Fermi velocity of Lu (hcp) as a function of strain along [0001] under uniaxial stress

This search looks for the strain along [0001] under uniaxial stress that gives Lu (hcp) a Fermi velocity of 3.164 ×10⁵ m/s, with a tolerance of 0.010 ×10⁵ m/s. All runs use PBEsol in Elk. The crystal structures were relaxed beforehand with PBE. Runs are available only at -2.25, -1.5, -0.75 and 0 %.

A first calculation at 0 % yields 2.959 ×10⁵ m/s. With the extreme setting, the first result was too low. The search therefore continued on the one remaining side with -0.75 %, which gave 3.026 ×10⁵ m/s. By a straight line through the two latest values, the target lies at about -2.29 %. At -2.25 %, the nearest setting, the result is 3.164 ×10⁵ m/s. This meets the target of 3.164 ×10⁵ m/s within the tolerance, and the search stops after three runs.